Calculations with PBEsol in VASP are used to search 13 crystals that contain germanium for one with an effective hole mass of 1.90 mₑ, within 0.07 mₑ. Only one candidate is calculated at a time. The following values of the band gap are available from earlier calculations.

| candidate | band gap (eV) |
|---|---|
| Si2GeC (I-42d) | 0.387 |
| Ti2NiPtGe2 (R3m) | 0.813 |
| Ba3GeS4 (Pm-3m) | 1.169 |
| Al2GeSnO6 (R3) | 1.379 |
| Zr3GeO8 (P2/m) | 2.318 |
| GeSn3F8 (C2) | 3.193 |
| WGe2O5 (C2/m) | 2.612 |
| Si10Ge5Sn (P1) | 0.359 |
| CsRbGe2Cl6 (P4/mmm) | 0.577 |
| Nb4Co4Si3Ge (P-43m) | 0.843 |
| Si4GeSn (P-1) | 0.375 |
| Ca3HfGeO7 (I4mm) | 2.920 |
| Si5GeSn3C9 (P31m) | 0.721 |

Earlier results for crystals that contain germanium show that those with a larger band gap mostly have a larger effective hole mass. This is used to guide the choice of the next candidate. Si5GeSn3C9 is calculated first. The result is 0.47 mₑ. As the result is too low, WGe2O5 is taken next, its band gap of 2.612 eV being larger. The calculation gives 2.74 mₑ. This is too high, so a crystal with a smaller band gap is taken next: Al2GeSnO6, whose band gap is 1.379 eV. It gives 1.55 mₑ. This is too low, so a crystal with a larger band gap is taken next: Zr3GeO8, whose band gap is 2.318 eV. It gives 1.92 mₑ. This crystal meets the target within the tolerance, and no further candidates are examined after four runs.